The target is a c-axis phonon-limited resistivity at 300 K of 9.79 μΩ cm for IrO2 (rutile), within 0.20 μΩ cm. The setting to vary is the biaxial strain in the (001) plane. Each run uses PBEsol in the unnamed plane-wave code. The search is limited to the settings -2.4, -1.2, 0, +1.2 and +2.4 %.

The first run is at 0 %. It gives 11.32 μΩ cm.

The value lies above the target. The direction is not yet known. So we try -1.2 %, which gives 10.37 μΩ cm.

Draw a straight line through the last two points. It meets the target near -1.9 %. At -2.4 %, the closest setting, we get 9.69 μΩ cm.

This matches the target of 9.79 μΩ cm within the tolerance. The search ends after three runs.

The runs are summarized in the following table. They appear in the order in which they were carried out.

| strain (%) | c-axis phonon-limited resistivity at 300 K (μΩ cm) |
|---|---|
| 0 | 11.32 |
| -1.2 | 10.37 |
| -2.4 | 9.69 |